Among 8 crystals with the wurtzite structure, the aim is to find one with a lattice parameter a of 3.3694 Å, within 0.0500 Å, by calculating the lattice parameter a with revPBE in GPAW for one candidate after another. The following table gives the known mean atomic mass of each candidate.

| candidate | mean atomic mass (u) |
|---|---|
| GaAs | 72 |
| AlAs | 51 |
| InAs | 95 |
| InBi | 162 |
| InSb | 118 |
| BeO | 13 |
| HfS | 105 |
| CdTe | 120 |

The choice is guided by earlier results for crystals with the wurtzite structure: in these, a higher mean atomic mass mostly comes with a larger lattice parameter a. First comes InSb, with a lattice parameter a of 4.7089 Å. That is too high, so a crystal with a lower mean atomic mass comes next: BeO, whose mean atomic mass is 13 u. It gives 2.7440 Å. On a straight line through the two latest results, the target lies near a mean atomic mass of 46 u. Among the remaining candidates, AlAs (51 u) is closest and yields 4.0696 Å. Taken together, the results so far and the rule guiding the search place the sought crystal at a mean atomic mass between 13 u and 51 u. None of the candidates not yet computed falls in that range, so the search closes after three runs without a match. The nearest value came from BeO, at 2.7440 Å.